### Screening crystals of space group P4/mmm for a chosen bulk modulus

Goal: among 13 crystals of space group P4/mmm, a crystal with a bulk modulus of 36.54 GPa (within 8.00 GPa). Each candidate was run singly with PBE in the unnamed code.

For each candidate the mean nearest-neighbour distance had been calculated before. The table gives these values.

```
candidate	mean nearest-neighbour distance (Å)
GaFe2Co	2.534
CaMgHf2P4	2.674
Sr2HfNbO6	2.210
Ti2MnRu	2.614
TaCo2Ir	2.643
AlCo2W	2.503
CaMgZr2P4	2.692
TiAg2MoO6	2.061
Li2MgBi	3.096
CaMgTi2P4	2.610
BaSrGe2O6	2.103
LaZnPt2	2.845
Li2MgSb	3.018
```

Earlier results for crystals of space group P4/mmm showed that those with a larger mean nearest-neighbour distance mostly had a lower bulk modulus. This guided the choice of candidates.

First candidate: CaMgHf2P4. Its bulk modulus came out as 97.62 GPa. The last result was above the target. Next was Li2MgSb, chosen for its larger mean nearest-neighbour distance of 3.018 Å, and it gave 35.75 GPa. The value fell within the tolerance, so the search ended with this crystal.